Which of 11 crystals that contain scandium has a formation energy of -1.5166 eV/atom, within 0.0800 eV/atom? We calculate the formation energy one candidate at a time with PBEsol in Quantum ESPRESSO 7.5.

Earlier calculations provide the following values of volume per atom for the candidates.

| candidate | structure | volume per atom (Å³) |
|---|---|---|
| ScAl2Ga3N6 | P-4m2 | 11.521 |
| YScAl2N4 | C2/m | 10.566 |
| ScAlMgO4 | R3m | 10.759 |
| Sc2ZrN3 | P-3m1 | 11.344 |
| ScAlN2 | R3m | 12.326 |
| Sc5GaN6 | C2/m | 10.886 |
| Sc2GaInS6 | P-6m2 | 21.534 |
| LaScIr4 | F-43m | 17.584 |
| SrCaScGeO6 | F-43m | 11.931 |
| ScAl2Ga3P6 | P3m1 | 21.030 |
| Sc3InN | Pm-3m | 17.225 |

We use a trend from earlier results for crystals that contain scandium: where the volume per atom is larger, the formation energy is mostly higher.

We calculate Sc5GaN6 first and get -1.7526 eV/atom. This is too low, so we pick a crystal with a larger volume per atom: ScAlN2, at 12.326 Å³. It gives -1.4984 eV/atom. The result meets the target of -1.5166 eV/atom, so this is our crystal.